Among 15 crystals that contain tungsten, the one with a formation energy of -0.639 eV/atom, within 0.100 eV/atom, was sought by calculating one candidate after another with AM05 in SIESTA.

Earlier calculations give the mean nearest-neighbour distance of every candidate, and these values are collected in the following table.

<table>
<tr><th>candidate</th><th>mean nearest-neighbour distance (Å)</th></tr>
<tr><td>Ti3VWC5 (R3m)</td><td>2.126</td></tr>
<tr><td>WSi2 (P6_222)</td><td>2.561</td></tr>
<tr><td>HfWO5 (I4mm)</td><td>1.864</td></tr>
<tr><td>WSi2 (fluorite)</td><td>2.524</td></tr>
<tr><td>WO2 (rutile)</td><td>1.969</td></tr>
<tr><td>WN (WC type)</td><td>2.185</td></tr>
<tr><td>VW3 (Cmmm)</td><td>2.653</td></tr>
<tr><td>ZrW9 (P-6m2)</td><td>2.772</td></tr>
<tr><td>W5Mo3 (R32)</td><td>2.583</td></tr>
<tr><td>W2MoS9 (P-3m1)</td><td>2.316</td></tr>
<tr><td>WMoO6 (P4/n)</td><td>1.817</td></tr>
<tr><td>WMoN2 (Pmm2)</td><td>2.161</td></tr>
<tr><td>NbW2CN2 (P-6m2)</td><td>2.183</td></tr>
<tr><td>Hf2NbWGe8 (Pmmm)</td><td>2.764</td></tr>
<tr><td>W2MoN3 (P3m1)</td><td>1.983</td></tr>
</table>

The choice of candidates was guided by a trend seen earlier for crystals that contain tungsten: where the mean nearest-neighbour distance is larger, the formation energy is mostly higher as well.

For WSi2 (fluorite), the first candidate, the calculated formation energy is 0.495 eV/atom.

To bring the value down, the search moves to a smaller mean nearest-neighbour distance and takes WMoN2 (2.161 Å), which gives -0.532 eV/atom.

A linear estimate based on the last two results suggests a mean nearest-neighbour distance of about 2.123 Å. The nearest remaining candidate is Ti3VWC5, at 2.126 Å, with a result of -0.708 eV/atom.

This is the crystal the search was looking for, so no further candidates were examined.